Question: at which biaxial strain in the (001) plane does the volume per atom of Na9Sn4 (Cmcm) reach 28.837 Å³, within 0.080 Å³? Calculations with PBEsol in the unnamed code answer it. The set of possible settings is fixed. It consists of 0, +1, +2 and +3 %.

At 0 %, the first run gives 27.774 Å³. Because stretching a crystal usually gives it more volume and the current value is too low, the next setting to try is +1 %. This yields 28.291 Å³. The last two runs define a straight line. It hits the target near +2.1 %. The run at +2 %, the nearest setting, gives 28.818 Å³. This lies within the tolerance. The search ends.